The strain along [001] under uniaxial stress at which the band gap of MgO (rock salt) attains 4.67 eV, within 0.01 eV, was located by means of WC calculations in PySCF. The structures were not relaxed in this step but had already been optimised with r2SCAN. Runs are available at -2, -1, 0, +1 and +2 % and at no other settings.

We began at 0 %, which yielded 4.59 eV. The value is too low, and one point alone does not indicate the direction of the trend. A second run at +1 % gave 4.52 eV. A linear estimate based on the last two runs places the target near −1.1 %. We therefore calculated at −1 %, the closest available setting, and obtained 4.63 eV. From a linear estimate through the last two runs, the target should be reached at roughly −1.7 %. At −2 %, the closest accessible setting, the value was 4.67 eV. The result is within the tolerance, and no further runs were needed. In total the search took four runs.

The table below lists all runs described above in the order in which they were carried out.

| strain (%) | band gap (eV) |
|---|---|
| 0 | 4.59 |
| 1 | 4.52 |
| −1 | 4.63 |
| −2 | 4.67 |